We sought the pressure at which the volume per atom of K2Hg2BiSb (P-6m2) reaches 29.910 Å³, within 0.300 Å³, using WC calculations in GPAW. Runs can be carried out only at 0, 1, 2 and 3 GPa, with no intermediate settings.

At 0 GPa, the initial run returns 35.246 Å³. It is known that pressure lowers the volume per atom. As the value reached so far is too high, the search moves to the side this points to, where 2 GPa gives 31.507 Å³. From a straight line through the last two points, the target should lie at roughly 2.9 GPa. The run at 3 GPa, the nearest setting available, yields 30.020 Å³. With this result inside the tolerance, the search stops, having taken three runs in total.